Calculations with PBE, run in VASP 6.6.1, are used to locate the biaxial strain in the (001) plane at which the volume per atom of Cu3AuSn4 (P2/m) comes to 20.64 Å³, with a tolerance of 0.02 Å³. Calculations are available at -0.8, 0, +0.8 and +1.6 % and at no other settings.

We begin at -0.8 %, where the calculation yields 20.43 Å³. It is known that stretching a crystal usually gives it more volume. Given a value that is too low, the search turns to +0.8 %, where the result is 20.63 Å³. Here the result agrees with the target of 20.64 Å³ to within the tolerance, and the search closes after two runs.